The target is an effective hole mass of 0.8 mₑ, within 0.1 mₑ. There are 11 crystals that contain gallium to choose from. Candidates are calculated one by one, using r2SCAN in VASP. The table below shows the band gap for each candidate. These values come from earlier calculations.

```
candidate,band gap (eV)
YSc2GaN4 (R-3m),0.87
Al5GaAs2P4 (Cm),1.92
YSc4GaN6 (Cmmm),0.61
Al2Ga2Sb3P (Cmm2),0.48
Al3GaO6 (Cm),4.52
Ga2O3 (Ia-3),3.17
GaSiO3 (P-31m),4.53
Ga7As6P (R3),1.14
AlGaIn6N8 (Cm),0.67
Al5GaSb4As2 (Pm),1.25
AlGa3P4 (Pmm2),1.89
```

The choice is guided by earlier results. In crystals that contain gallium, the band gap and the effective hole mass mostly rise together. A larger band gap points to a larger effective hole mass. First comes Ga7As6P. Its result is 0.1 mₑ. The value falls short. So the search moves to a larger band gap. Next is Al5GaAs2P4, with 1.92 eV. It yields 0.4 mₑ. The last two results define a straight line. That line meets the target at a band gap near 2.96 eV. So Ga2O3 is next, at 3.17 eV. It yields 1.8 mₑ. In all, three runs were made. None of them gave the wanted crystal. By the rule that guided the search, its band gap should be between 1.92 eV and 3.17 eV. No untried candidate has a band gap in that range. The closest value, 0.4 mₑ, was found for Al5GaAs2P4.